Finding a crystal with a chosen effective electron mass among crystals that contain zinc

This section records a search among 8 crystals that contain zinc for one with an effective electron mass of 0.7 mₑ, with a tolerance of 0.1 mₑ. Candidates are calculated one after another with rVV10 using the unnamed code.

For each candidate, the band gap is already known from previous calculations and is tabulated below.

```
candidate               band gap (eV)
MgZn2Sn3O6 (P3m1)                 0.7
ZnPbSe2 (P6_3mc)                  0.6
ZnCdC2N4 (P-3m1)                  2.1
ZnGeSn2O4 (P4/nmm)                0.9
ZnH10C10N2Cl4 (P2_1/c)            2.1
ZnH10C10N2F4 (P2_1/c)             2.6
ZnPbTe2 (P3m1)                    0.3
ZnI2 (P4_2/nmc)                   1.9
```

The choice is guided by earlier results for crystals that contain zinc: within that group, those with a larger band gap mostly show a larger effective electron mass.

1. First, ZnH10C10N2Cl4 is calculated, giving an effective electron mass of 4.0 mₑ.
2. Too high, so the search moves to a smaller band gap. ZnPbTe2, at 0.3 eV, yields 0.3 mₑ.
3. A straight line through the last two results puts the target at a band gap of about 0.5 eV. Of the candidates left, ZnPbSe2 comes closest (0.6 eV), and it gives 0.2 mₑ.
4. With ZnPbSe2 the result moves the wrong way, so the band gap is only a rough guide. The search continues from here. Since the result falls short of the target, MgZn2Sn3O6 is chosen next for its larger band gap of 0.7 eV. Its value is 0.7 mₑ.

This crystal matches the target within the tolerance and is the one sought.